**Which of the crystals that contain nitrogen reaches the wanted effective electron mass?**

Which of 10 crystals that contain nitrogen has an effective electron mass of 0.32 mₑ, within 0.02 mₑ? We calculate the effective electron mass one candidate at a time with PBEsol+D3(BJ) in SIESTA. All structures come from a prior relaxation with PBEsol. For each candidate, we already know the minimum direct gap from previous calculations. The table collects these values.

\begin{tabular}{lrr}
\hline
candidate & structure & minimum direct gap (eV) \\
\hline
Al5InN6 & Cm & 2.607 \\
AlGa6InN8 & Cm & 1.577 \\
Al2GaP2N & I-4m2 & 0.339 \\
Mg2SiSnN4 & I-4 & 2.563 \\
Si2GeN4 & Cc & 3.375 \\
SrLi4N2 & I4\_1/amd & 1.240 \\
AlB2N3 & I-4m2 & 3.466 \\
NaN3 & R-3m & 4.433 \\
AlGa5N6 & P3m1 & 2.208 \\
ZnSiN2 & R-3m & 3.014 \\
\hline
\end{tabular}

Earlier results for crystals that contain nitrogen show that those with a larger minimum direct gap mostly have a larger effective electron mass. We use this to guide the choice.

1. Our first calculation, for Al2GaP2N, yields 0.12 mₑ.
2. This is too low, so we move to a crystal with a larger minimum direct gap: SrLi4N2, with 1.240 eV. It gives 0.26 mₑ.
3. From the last two points, a straight line gave about 1.626 eV for the minimum direct gap at the target. AlGa6InN8, with 1.577 eV, was nearest among those left and gave 0.17 mₑ.
4. For AlGa6InN8, the value goes the wrong way, which shows that the minimum direct gap is not all that counts. Since the value is too low, we try AlGa5N6, which has a larger minimum direct gap (2.208 eV). It gives 0.19 mₑ.
5. We need a higher result, so we take Al5InN6, with a larger minimum direct gap of 2.607 eV. The calculation gives 0.31 mₑ.

The search therefore ends with this crystal as the one we are looking for.